Among 10 sheets that contain bismuth, we look for an energy above the bulk of 0.317 J/m², within 0.006 J/m². The energy above the bulk of each candidate is calculated in turn, with LDA in CP2K. The table below lists the mean nearest-neighbour distance of each candidate, taken from earlier calculations.

| candidate | form | mean nearest-neighbour distance (Å) |
|---|---|---|
| BiSbTe3 | 3 layers | 3.044 |
| Bi2TeSeS | single layer | 2.912 |
| GeBi2Te2S2 | single layer | 2.837 |
| MnBiSbTe4 | single layer | 2.921 |
| Bi4Se5S | single layer | 2.856 |
| MnBi2Te2S2 | 2 layers | 2.776 |
| BiSbN2F2 | 2 layers | 2.089 |
| BiClO | single layer | 2.547 |
| Sn2BiSb3Te8 | 2 layers | 3.027 |
| Bi2Te2Se | 3 layers | 3.031 |

We can use what is known about sheets that contain bismuth. In earlier results, those with a larger mean nearest-neighbour distance mostly had a lower energy above the bulk, and we choose the next candidate accordingly. Our first calculation is for Bi2TeSeS, with a result of 0.283 J/m². That is too low, so we turn to a crystal with a smaller mean nearest-neighbour distance: MnBi2Te2S2, with 2.776 Å. It gives 0.440 J/m². A straight line through the last two results puts the target at a mean nearest-neighbour distance of about 2.883 Å. Of the candidates left, Bi4Se5S comes nearest, with 2.856 Å, and it gives 0.280 J/m². The linear estimate gives a mean nearest-neighbour distance of about 2.837 Å. The nearest candidate left is GeBi2Te2S2, whose mean nearest-neighbour distance is 2.837 Å, and its result is 0.319 J/m². This crystal meets the target of 0.317 J/m² within the tolerance, so it is the one we were looking for. The search took four runs.